Which of 14 crystals that contain tellurium has an effective hole mass of 1.101 mₑ, within 0.040 mₑ? The effective hole mass is calculated for one candidate at a time with PBEsol in VASP. The table lists the minimum direct gap of every candidate, taken from earlier calculations.

\begin{tabular}{lr}
\hline
candidate & minimum direct gap (eV) \\
\hline
Be7HgTe2S6 (P3m1) & 0.683 \\
Zn3Cd4Te6Se (Cm) & 0.711 \\
Be4Te3Se (P-4m2) & 1.734 \\
Na2TeO3 (Pma2) & 3.152 \\
AlCuTeS (I2\_12\_12\_1) & 0.715 \\
ZrRuTe (half-Heusler) & 1.173 \\
Pb5TeSe2S2 (I4mm) & 0.340 \\
Zn6TeSe3S2 (Pm) & 0.897 \\
Ba4GeTe4Se (R3m) & 0.735 \\
MgZn3Te2Se2 (P3m1) & 0.395 \\
Pb2TeSeO6 (Pm) & 2.508 \\
Sr2TeSeO6 (Pm) & 2.692 \\
BeCd3TeSe3 (P3m1) & 0.786 \\
Cd6Te5Se (Cm) & 0.526 \\
\hline
\end{tabular}

The choice follows a trend seen in earlier results for crystals that contain tellurium: where the minimum direct gap is larger, the effective hole mass is mostly larger.

Run 1 is ZrRuTe. Its effective hole mass is 0.700 mₑ.

This is too low, so the next candidate has a larger minimum direct gap: Be4Te3Se, with 1.734 eV. It gives 0.297 mₑ.

Against expectation, Be4Te3Se moved the result away from the target. The minimum direct gap is a rough guide only. Since the value is below the target, a candidate with a larger minimum direct gap follows: Na2TeO3, at 3.152 eV. Result: 1.753 mₑ.

A linear estimate from the last two results gives a minimum direct gap of about 2.517 eV. The closest remaining candidate is Pb2TeSeO6 (2.508 eV), which yields 1.120 mₑ.

This is the crystal sought, and the search ends.